### Determination of the biaxial strain in the (0001) plane at which Te (P3_121) attains a specified minimum direct gap

At which biaxial strain in the (0001) plane does the minimum direct gap of Te (P3_121) come to 0.41 eV, to within 0.01 eV? This is answered here by G0W0@PBEsol calculations using VASP. The crystal structures were relaxed beforehand with PBE. The available settings are restricted to -0.5, 0, +0.5 and +1 %.

The search is begun at +1 %, where 0.54 eV is found. At the outermost setting used in the first run, the value came out too high, which leaves only the settings on one side. Of these, 0 % is taken next and gives 0.46 eV. From a straight line through the two latest points, the target is expected at about −0.63 %. A run at −0.5 %, the nearest possible setting, gives 0.41 eV. The result agrees with the target, 0.41 eV, to within the tolerance. The search is therefore stopped.